**Finding a wanted density among crystals of space group P3m1 that contain sulfur**

This search asks which of 8 crystals of space group P3m1 that contain sulfur has a density of 4.36 g/cm³ to within 0.10 g/cm³. Candidates are calculated one by one with rVV10, using the unnamed code. For guidance, the table below gives the known mean atomic mass of each candidate.

| candidate | mean atomic mass (u) |
|---|---|
| Pd4SeS7 | 61 |
| ZrWTe2S2 | 99 |
| HfWTe2S2 | 114 |
| TiWTe2S2 | 92 |
| WTeS | 114 |
| Si4Se7S | 58 |
| CrMo3Se4S4 | 65 |
| Tl8WSe6S | 145 |

Among crystals of space group P3m1 that contain sulfur, a higher mean atomic mass has in earlier results mostly gone with a higher density, and we use this to pick the next candidate. The first candidate is ZrWTe2S2, and its density comes out as 6.71 g/cm³. We need a lower value, so we choose Pd4SeS7 with its lower mean atomic mass of 61 u. It gives 5.42 g/cm³. The result is above the target. Next is Si4Se7S, with a lower mean atomic mass of 58 u, which gives 4.41 g/cm³. The search ends here, since this crystal is the one sought.